Which of the crystals that contain copper has the wanted band gap

Here is how I searched 8 crystals that contain copper for a band gap of 0.37 eV, within 0.06 eV. The runs used r2SCAN in GPAW, one candidate at a time.

Here is the mean nearest-neighbour distance of each candidate from earlier calculations.

```
candidate	mean nearest-neighbour distance (Å)
ZnBeGaCuS4 (I-4)	2.20
Na2CuF4 (P2_1/c)	2.02
Al8Cu3Ag (C222)	2.54
NaTiCuN2 (P-4m2)	2.12
Cu3AgO2 (R-3m)	1.90
MgCu2S2 (I4/mmm)	2.51
CuAuPt4Sn2 (Amm2)	2.76
InCuTe2 (P3m1)	2.64
```

The choice follows a trend seen for crystals that contain copper: where the mean nearest-neighbour distance is larger, the band gap is mostly smaller.

The first candidate was NaTiCuN2. Its band gap came out at 1.28 eV. That is too high, so I picked a crystal with a larger mean nearest-neighbour distance: Al8Cu3Ag, at 2.54 Å. It gave 0.00 eV. A straight line through the last two results puts the target at a mean nearest-neighbour distance of about 2.42 Å. Of those left, MgCu2S2 comes nearest, at 2.51 Å. It gave 0.38 eV. That matches 0.37 eV within the tolerance. This is the one. It took three runs.